# Matching a required electronic permittivity across crystals of three elements

Among 13 crystals of three elements, the crystal with an electronic permittivity of 5.697, within 0.100, was searched for by calculating candidates individually with r2SCAN in the unnamed plane-wave code.

For reference, the previously calculated minimum direct gap of each candidate is given in the table.

| candidate | minimum direct gap (eV) |
|---|---|
| YGa2N3 (P-3m1) | 1.82 |
| Si7SnC8 (Pm) | 1.93 |
| SrCa2O3 (Immm) | 3.38 |
| LaNbO4 (C2/m) | 4.07 |
| GeSnO4 (I4_1md) | 1.92 |
| CdCN2 (R-3m) | 2.79 |
| Mg3BeTe4 (P-43m) | 3.00 |
| Zn4SeS3 (P-43m) | 2.40 |
| NaGaS2 (I-42d) | 3.28 |
| TeSO6 (R-3) | 2.06 |
| Mg4Te3Se (Pm) | 2.71 |
| ScInO3 (Cm) | 3.16 |
| Cs3NbO8 (I-42m) | 3.54 |

Earlier data for crystals of three elements suggest that the minimum direct gap and the electronic permittivity vary in opposite directions: where the minimum direct gap is larger, the electronic permittivity is mostly lower. The choice of candidates followed this pattern.

For the first candidate, Mg4Te3Se, the calculation gave 4.823.

The result lies below the target. The next candidate, Zn4SeS3, has a smaller minimum direct gap (2.40 eV) and gave 5.667.

As the value lies within the tolerance, this is the crystal sought, found after two runs.